# The minimum optical phonon frequency of AlGaCo2 (P4/mmm) as we varied the strain along [110] under uniaxial stress

We used VASP with PBEsol to work out which strain along [110] under uniaxial stress gave AlGaCo2 (P4/mmm) a minimum optical phonon frequency of 177.4 cm⁻¹, allowing 0.9 cm⁻¹ either way. Only the settings 0, +1, +2 and +3 % are admissible for the calculations.

We opened with a run at +2 %. It returned 183.7 cm⁻¹. Since the result was too high and one run said nothing about the direction, the next run went at +1 %. It came out at 189.7 cm⁻¹. We drew a straight line through the last two points, which hit the target near +3.0 %. We ran at +3 %, the closest setting we had, and got 177.1 cm⁻¹. That was within the tolerance, so we stopped there.